# Searching crystals that contain indium for a target mean nearest-neighbour distance

We search 11 crystals that contain indium for one with a mean nearest-neighbour distance of 2.668 Å to within 0.009 Å, running r2SCAN+D4 calculations in the unnamed code one candidate at a time. Below, each candidate is listed with its mean atomic mass, which we already know.

| candidate | structure | mean atomic mass (u) |
|---|---|---|
| InBiTe3 | C2/m | 141.3 |
| Ga2In2Sb3P | R3m | 95.7 |
| GaIn2As2P | Cm | 80.0 |
| Na2In3AgS6 | C2/m | 57.6 |
| Ga2In2Se3S | P3m1 | 79.8 |
| AlIn3As2P2 | R3m | 72.9 |
| Al2In3As5 | I-4m2 | 77.3 |
| In2SeS | R3m | 85.2 |
| In2O3 | R-3c | 55.5 |
| GaInSeS | P3m1 | 73.9 |
| Ga5InSb6 | P3m1 | 99.5 |

Earlier results give us a hint for crystals that contain indium. Those whose mean atomic mass is higher mostly have a mean nearest-neighbour distance that is larger, so we pick candidates with that in mind.

Our first calculation is for AlIn3As2P2, and it gives a mean nearest-neighbour distance of 2.505 Å. Too low. We move to Ga2In2Sb3P, whose mean atomic mass is higher at 95.7 u, and get 2.586 Å. Since the result is below the target, we pick a crystal with a higher mean atomic mass, namely Ga5InSb6 (99.5 u). It gives 2.662 Å. That matches the target of 2.668 Å, so this is the crystal we were looking for, found after three runs.